Calculations with optB88-vdW in SIESTA 5.4.2 are used to find which of 12 crystals of two elements has a transverse speed of sound of 1.027 km/s. Candidates are taken one by one, and a deviation of up to 0.060 km/s is accepted.

The mean nearest-neighbour distance of each candidate is known from earlier calculations:

| candidate | structure | mean nearest-neighbour distance (Å) |
|---|---|---|
| SrO | P6_3/mmc | 2.47 |
| LaS | rock salt | 2.95 |
| Na2Zn | I4/mcm | 2.95 |
| HfN | rock salt | 2.27 |
| HgTe | NiAs type | 3.09 |
| YS | rock salt | 2.77 |
| PtSi | P4/nmm | 2.46 |
| InP | zinc blende | 2.59 |
| SnO2 | Pbcn | 2.08 |
| Mg2Sn | antifluorite | 2.95 |
| ZrO2 | fluorite | 2.22 |
| SrO | zinc blende | 2.42 |

Among crystals of two elements, a larger mean nearest-neighbour distance mostly goes with a lower transverse speed of sound, according to earlier results. The search uses this as a guide.

PtSi is calculated first. The result is 2.362 km/s. The result is above the target. A crystal with a larger mean nearest-neighbour distance is next, LaS at 2.95 Å, and it gives 2.710 km/s. Contrary to the rule of thumb, LaS takes the value away from the target. So the mean nearest-neighbour distance does not settle everything. The search proceeds. Since the value is too high, HgTe is chosen next for its larger mean nearest-neighbour distance, 3.09 Å. It gives 0.986 km/s. That matches the target of 1.027 km/s, so this is the crystal sought. The search stops here.